### Which of the films that contain nickel has the required net spin moment per atom

The problem is to find which of 11 films that contain nickel has a net spin moment per atom of 1.11 μB, within 0.06 μB. The net spin moment per atom is calculated with revPBE in SIESTA, for one candidate at a time. Before these calculations, the structures were relaxed with a different method, PBE.

The table below lists the density of states near the Fermi level of the candidates, as obtained in earlier calculations.

```
candidate,crystal structure,film,DOS within 0.2 eV of the Fermi level (states/eV per atom)
Ni3Au(10-10),–,"9 Å, Au at the surface",1.6
Fe5Ni9Pd6(111),–,"10 Å, Pd at the surface",0.8
Fe5Ni9Pt6(111),–,"10 Å, Pt at the surface",0.7
HfFe2Ni2As2(001),–,"8 Å, Fe at the surface",0.9
Ni3Pt(10-10),–,"9 Å, Pt at the surface",1.7
HfCo2Ni2As2(001),–,"8 Å, Co at the surface",1.1
Fe4Ni(001),I4/mmm,21.3 Å,0.9
Fe2CoNi(110),P4/mmm,8.2 Å,0.7
Fe5Co6Ni9(111),–,"10 Å, Co at the surface",0.9
Ni3Cu(10-10),–,"9 Å, Cu at the surface",1.6
FeNi3(111),–,"10 Å, Ni at the surface",0.8
```

Since earlier results for films that contain nickel show that a higher density of states near the Fermi level mostly accompanies a smaller net spin moment per atom, we let the density of states near the Fermi level guide the choice.

Starting with HfFe2Ni2As2(001), we obtain 0.82 μB.

Too low a value calls for a lower density of states near the Fermi level. The next candidate is Fe5Ni9Pt6(111), at 0.7 states/eV per atom, and it yields 1.14 μB.

This crystal is therefore the one sought, and the search ends here.